## Zn5CdTeSe5 (Cm): finding the share of Zn replaced by Cu that gives the wanted distance to the site's neighbours

I wanted the share of Zn replaced by Cu at which Zn5CdTeSe5 (Cm) has a distance to the site's neighbours of 2.4591 Å, to within 0.0030 Å. To find it, I ran PBEsol in the unnamed code. Runs are possible at 0, 6.67, 10 and 20 % and at no other settings.

I began with 20 % and got 2.3922 Å. The next run uses 6.67 % and gives 2.3979 Å. I chose it because the first run, made at the extreme setting, gave a result that was too low, so only settings on one side were left. Still short of the target in the same direction. At 0 % the result is 2.4605 Å. The target of 2.4591 Å is met within the tolerance, and the search stops.

All runs mentioned so far, in the order I made them:

| share replaced (%) | mean distance to neighbours (Å) |
|---|---|
| 20 | 2.3922 |
| 6.67 | 2.3979 |
| 0 | 2.4605 |